The goal: among 8 tellurium interstitials, find a defect formation energy of 3.099 eV. Within 0.050 eV is fine. The defect formation energy comes from PET-OMAD-S, run in UPET, candidate by candidate.

Each candidate has a known maximum shift of a host atom from earlier calculations. They are listed below.

```
candidate   crystal structure                                                                     defect  max. shift of a host atom (Å)
CdHg3Te4                 Pmm2                                          Te interstitial, cell of 33 atoms                          1.366
ZnCdHgTe3                Imm2                                          Te interstitial, cell of 31 atoms                          1.486
PtTe                     R-3m  Te interstitial, +1% biaxial strain in the (0001) plane, cell of 29 atoms                          2.175
ZnHg2Te2Se               Imm2                                          Te interstitial, cell of 31 atoms                          2.912
SnPb4TeS4                  Cm                                          Te interstitial, cell of 31 atoms                          0.921
Cd6TeSe2S3                 Cm                                          Te interstitial, cell of 37 atoms                          1.610
Cd2TeS                  P-4m2                                          Te interstitial, cell of 33 atoms                          1.404
LaYSb2Te2                P4mm                                          Te interstitial, cell of 25 atoms                          1.280
```

Here is a useful trend. Among tellurium interstitials, when the maximum shift of a host atom is larger, the defect formation energy is mostly lower. Earlier results show this. We follow it.

1. We start with the Te interstitial in ZnHg2Te2Se. Its defect formation energy comes out at 1.065 eV.
2. Too low. So next we want a smaller maximum shift of a host atom. That's the Te interstitial in LaYSb2Te2, at 1.280 Å. It gives 3.099 eV.

That is within the tolerance of the target. So we have found it, after two runs.